At which strain along [010] under uniaxial stress does the volume per atom of Mo4Te6SeS (Pm) come to 22.67 Å³, within 0.01 Å³? This was determined from PBE+D3(BJ) calculations in VASP 6.6.1. The available settings are limited to -1, -0.5, 0, +0.5 and +1 %.

A first calculation was made at +1 %, giving 22.74 Å³. The value so far is too high. Since stretching a crystal usually gives it more volume, the next run uses 0 %, which gives 22.60 Å³. A linear estimate from the last two runs puts the target at about +0.50 %. The closest setting available, +0.5 %, was used and gives 22.67 Å³. That lies within the tolerance, and no further runs were needed.